To find the biaxial strain in the (001) plane that gives PtS (P4_2/mmc) an in-plane stress of -2.72 GPa (within 0.30 GPa), I ran VASP with r2SCAN at several settings. We can only run it at -1.5, -0.75, +0.75 and +1.5 %.

The first run, at +0.75 %, gave 1.28 GPa.

We are too high at this point. It is known that more stretching needs more tensile stress. That points to -1.5 %, which gives -2.62 GPa. This lies within the tolerance of the target. The search took two runs.